**Solving for the biaxial strain in the (010) plane at which TiWO5 (Pmn2_1) reaches a target mean nearest-neighbour distance**

The target is a mean nearest-neighbour distance of 1.8639 Å for TiWO5 (Pmn2_1), within 0.0010 Å. The setting to vary is the biaxial strain in the (010) plane. Each run uses PET-OMat-S in UPET. The available settings are -1, -0.5, 0, +0.5 and +1 %. No others can be used.

First run: at 0 %, the value is 1.8536 Å. The value so far is too low. We know that stretching a crystal usually moves its atoms apart. The next setting is therefore +1 %. It gives 1.8635 Å. The result is close enough to 1.8639 Å. No further run is needed.